**Crystals of space group R32: locating a target density**

Given 11 crystals of space group R32, we look for one whose density equals 6.89 g/cm³ within 0.10 g/cm³, calculating candidates one by one with LDA in CP2K 2026.2. The mean atomic mass is already known for each candidate:

```
candidate  mean atomic mass (u)
Zr3Te2S                   93.49
HgGeO3                    64.24
CaCo2SnO6                 37.26
LaYAl2O6                  37.78
LaAl2BiO6                 49.78
ZnSiO3                    28.29
LaYGa2O6                  46.33
V3S2                      43.39
GaInO3                    46.51
Ni3Se2                    66.80
Ni3S2                     48.04
```

The choice is guided by a trend seen in earlier results for crystals of space group R32: a higher mean atomic mass mostly comes with a higher density.

The first run concerns V3S2 and gives 5.31 g/cm³.

The result is below target, so a higher mean atomic mass is called for. HgGeO3 has 64.24 u and comes out at 9.39 g/cm³.

A linear estimate based on the last two runs points to a mean atomic mass of about 51.46 u. LaAl2BiO6, at 49.78 u, is the nearest remaining choice and gives 7.83 g/cm³.

The result exceeds the target. We therefore choose LaYGa2O6, whose mean atomic mass is lower (46.33 u), and obtain 6.91 g/cm³.

This crystal is the one sought, and the search ends.